## Which biaxial strain in the (0001) plane gives the wanted strain normal to the plane for AlGa4As3P2 (R3m)

To find the biaxial strain in the (0001) plane that gives AlGa4As3P2 (R3m) a strain normal to the plane of 0.246 % (within 0.050 %), I ran VASP with LDA at several settings. The calculations can only be done at -1, -0.5, +0.5 and +1 %, so those are the values to pick from.

First I tried +0.5 %. The result was -0.245 %. The value so far is too low. We know that a crystal that is stretched in a plane usually gets thinner across it. So I tried -1 % next. It gives 0.490 %. A straight line through the two latest results hits the target near -0.50 %. The nearest setting is -0.5 %, and there the result was 0.244 %. This lies within the tolerance of the target. The search took three runs.